At which biaxial strain in the (010) plane does BaTiSO2 (Pmm2) reach a mean nearest-neighbour distance of 2.189 Å, within 0.001 Å? We answer this with PBE calculations in VASP 6.6.1. Runs can only be done at -2.4, -1.6, -0.8 and 0 %.

The first run, at -2.4 %, gives 2.179 Å. So far the result is too low. Given that stretching a crystal usually moves its atoms apart, -1.6 % is the natural next step, and it gives 2.184 Å. Linearly, the last two runs point to about -0.80 %. Running at -0.8 %, the nearest available, yields 2.189 Å. Since this falls within the tolerance, no further run is needed.